Calculations with MACE-MPA-0 in MACE are carried out on 12 crystals with the rock-salt structure that contain phosphorus, one at a time, to find one with a formation energy of 0.64 eV/atom, within 0.06 eV/atom. Values of the volume per atom from earlier calculations are available for each candidate and are shown in the table below.

| candidate | volume per atom (Å³) |
|---|---|
| InP | 21.100 |
| SnP | 21.391 |
| NbP | 15.194 |
| CrP | 13.430 |
| LaP | 27.782 |
| BP | 10.256 |
| TiP | 14.968 |
| YP | 22.778 |
| ScP | 18.744 |
| GaP | 16.825 |
| AlP | 16.244 |
| MoP | 14.838 |

For crystals with the rock-salt structure that contain phosphorus, previous results indicate that the formation energy is mostly lower where the volume per atom is larger. The next candidate is chosen on this basis. GaP is taken as the first candidate. The calculated formation energy is −0.08 eV/atom. This is too low, so a crystal with a smaller volume per atom is chosen next: CrP, with a volume per atom of 13.430 Å³. It gives −0.19 eV/atom. The calculation for CrP moves the result away from the target. Since this contradicts the rule of thumb, the volume per atom cannot be the only relevant factor. The search proceeds with the remaining candidates. Being below the target, this result points to a crystal with a smaller volume per atom. BP, whose volume per atom is 10.256 Å³, gives 0.61 eV/atom. This is the crystal that was sought, and the search concludes here.